Question: at which strain along [001] under uniaxial stress does the volume per atom of Zn2TeSe (P-4m2) reach 25.78 Å³, within 0.01 Å³? Calculations with PET-MAD-S 1.6 in UPET answer it. Only the settings 0, +1, +2 and +3 % are available for runs.

The first run, at +2 %, gives 25.70 Å³.

The result so far is too low. As stretching a crystal usually gives it more volume, the search moves to +3 %, which yields 25.78 Å³.

This lies within the tolerance of the target, so no further run is needed. Total: two runs.